**Finding the strain along [100] under uniaxial stress that gives W8SiCN6 (Fmm2) a desired mean nearest-neighbour distance**

To find out which strain along [100] under uniaxial stress gives W8SiCN6 (Fmm2) a mean nearest-neighbour distance of 2.183 Å, within 0.001 Å, we carry out a series of PBEsol calculations in VASP 6.6.1. Calculations are available only at the following settings: -3, -2, -1 and 0 %.

The first run, at 0 %, gives 2.198 Å. The value so far is too high. Since stretching a crystal usually moves its atoms apart, the next setting to try is -1 %, which gives 2.192 Å. We are closer but not there yet, so the next run goes further, to -2 %. It yields 2.188 Å. Following a straight line through the previous two results leads to about -3.3 %, so the next run is at -3 %. It gives 2.183 Å. Since this agrees with 2.183 Å within the tolerance, the search is complete after four runs.